# Finding the shear strain between [001] and [010] at which TiB (Pnma) reaches a given mean nearest-neighbour distance

For TiB (Pnma), the shear strain between [001] and [010] was sought at which the mean nearest-neighbour distance equalled 2.043 Å to within 0.002 Å. The runs used PBEsol in VASP 6.6.1. The workflow allowed runs at 0, +2.25, +4.5 and +6.75 % and at no other settings.

The search began at +6.75 %, which gave 2.028 Å. The first run sat at one end of the range of settings and fell short of the target. With settings left on one side only, +4.5 % was chosen next. It gave 2.042 Å. With the result within the tolerance around the target of 2.043 Å, the search was complete after two runs.